The target is a lattice parameter a of 4.09 Å for Zn2TeSe (P3m1), with a tolerance of 0.01 Å. The setting varied is the share of Se replaced by S. Each run uses PET-MAD-S 1.6 in UPET. Calculations are available only at 0, 33.3, 66.7 and 100 %.

The search starts at 100 %. The result is 4.06 Å.

A value that is too low came from the first run. That run used a setting at the end of the range. The remaining candidates all lie on one side. 66.7 % comes next. The result is 4.09 Å.

This value is close enough to the target. The search is complete.